The share of Te replaced by Se at which the density of MgGa2Te4 (I-4) reaches 4.702 g/cm³, within 0.020 g/cm³, is sought by calculations with r2SCAN in the unnamed plane-wave code. Calculations can be carried out at 0, 25, 50, 75 and 100 % and at no other settings.

A value of 4.895 g/cm³ results from the initial run at 0 %. 25 % was chosen next and gave 4.804 g/cm³. It was selected because the first run, made at an extreme setting, gave a value that was too high, which leaves only the settings on one side. By linear estimate, the target should be reached at about 53 %. The next run is therefore made at 50 %, which gives 4.701 g/cm³. With this, 4.702 g/cm³ is reached within the tolerance, and no further setting is tried.